Finding the biaxial strain in the (010) plane that gives RuWO5 (Amm2) a chosen mean nearest-neighbour distance

The task is to find the biaxial strain in the (010) plane at which RuWO5 (Amm2) has a mean nearest-neighbour distance of 1.9173 Å, to within 0.0010 Å. The calculations use CHGNet 0.3.0 in the chgnet package. Only the following settings are available for runs: 0, +0.75, +1.5 and +2.25 %.

We begin at 0 % and obtain 1.9059 Å. Our current result is too low. We know that stretching a crystal usually moves its atoms apart, and this tells us to move to +1.5 %. There the value is 1.9151 Å. Still short of the target, we go on in the same direction to +2.25 %, which yields 1.9205 Å. We are left with two neighbouring settings, +1.5 % and +2.25 %, whose results bracket the target of 1.9173 Å without either falling within the tolerance. The closer result belongs to +1.5 %: 1.9151 Å. A straight line through both results meets the target at about +1.81 %.